Using GPAW with PBE0@PBE, we search for the biaxial strain in the (11-20) plane that brings the band gap of Al2AsP (R3m) to 2.36 eV within 0.03 eV. Structures were relaxed beforehand with PBEsol. The accessible settings are restricted to -3.6, -2.4, -1.2 and 0 %.

A first calculation at 0 % yields 2.69 eV.

The opening run at an extreme setting came out too high, which leaves settings on one side only. At -2.4 %, the value is 2.35 eV.

This is within tolerance of the target, and no further runs are needed.